Problem: which of 10 crystals that contain gallium has a longitudinal speed of sound of 5.56 km/s, within 0.10 km/s? We calculate the longitudinal speed of sound one candidate at a time, with r2SCAN in the unnamed plane-wave code.

The table lists the volume per atom of each candidate. These values come from earlier calculations.

| candidate | volume per atom (Å³) |
|---|---|
| YGaO3 (P6_3cm) | 12.291 |
| GaIn3As2P2 (Pm) | 25.576 |
| AlGaIn2S6 (P-6m2) | 20.903 |
| YTiGa (P4/nmm) | 21.672 |
| AlGaAsP (I2_12_12_1) | 21.575 |
| Ga2CdO4 (I-4) | 14.300 |
| Al2GaN3 (Cmc2_1) | 10.727 |
| GaBP2 (P3m1) | 15.785 |
| GaInAg2Te4 (I-4) | 32.379 |
| Ga3AlAs4 (P-4m2) | 22.784 |

Earlier results for crystals that contain gallium show a trend. Those with a larger volume per atom mostly have a lower longitudinal speed of sound. We use this to guide the choice.

The search begins with YTiGa, which gives 5.08 km/s. The result falls short of the target. The next candidate should have a smaller volume per atom. We take AlGaIn2S6, whose volume per atom is 20.903 Å³, and obtain 5.60 km/s. The result agrees with the target 5.56 km/s within the tolerance. The search ends with this crystal after two runs.